The target is a volume per atom of 39.211 Å³ for TlPbI2Br (Pmmm), within 0.200 Å³. I varied the pressure and calculated each setting with PBEsol in CP2K. Any run would have to use one of 0, 0.5, 1, 1.5 and 2 GPa.

Starting at 0 GPa, I got 42.154 Å³. Right now the value is too high. Since pressure lowers the volume per atom, I moved to 0.5 GPa. The value there is 40.993 Å³. A straight line through the last two runs reaches the target at about 1.27 GPa. The nearest available setting is 1.5 GPa, which gives 39.128 Å³. That is close enough to the target of 39.211 Å³, and I stopped there.